We look for the share of Pb replaced by Sn that brings the volume per atom of CdPb3Te3Se (Pmmm) to 28.77 Å³, allowing a tolerance of 0.05 Å³. The calculations use PBEsol in GPAW. Calculations are available only at 0, 16.7, 66.7, 83.3 and 100 %, so the answer has to be one of these settings.

A first calculation at 66.7 % yields 29.17 Å³. The value is above the target. With only one point we cannot tell the direction, so we try 83.3 % as well, which gives 28.92 Å³. From a straight line through the two latest points, the target should lie at roughly 93 %. A run at 100 %, the nearest setting to this, yields 28.67 Å³. So the search ends without a match. Between 83.3 % and 100 % the result passes through 28.77 Å³, but neither setting lands within the tolerance. The nearer is 100 % (28.67 Å³). Interpolating linearly, the target would be met at about 93 %.